Finding the biaxial strain in the (11-20) plane that gives ZnCd7S8 (P3m1) the wanted volume per atom

Our question is this: which biaxial strain in the (11-20) plane brings the volume per atom of ZnCd7S8 (P3m1) to 23.956 Å³, to within 0.050 Å³? To find out, we run calculations with Stillinger-Weber in LAMMPS 22 Jul 2025. We can only run the calculations at the following settings: -0.8, 0, +0.8 and +1.6 %. Values in between are not available.

The calculation at 0 % comes first and gives 24.113 Å³.

So far the value is too high. Here some physics helps: stretching a crystal usually gives it more volume. Following that, we try -0.8 % and get 23.843 Å³. Between -0.8 % and 0 % there are no other settings to try, and the target of 23.956 Å³ falls between their results. Neither result is within the tolerance, though. The best we have is -0.8 %, at 23.843 Å³. A straight-line estimate puts the target at about -0.47 %.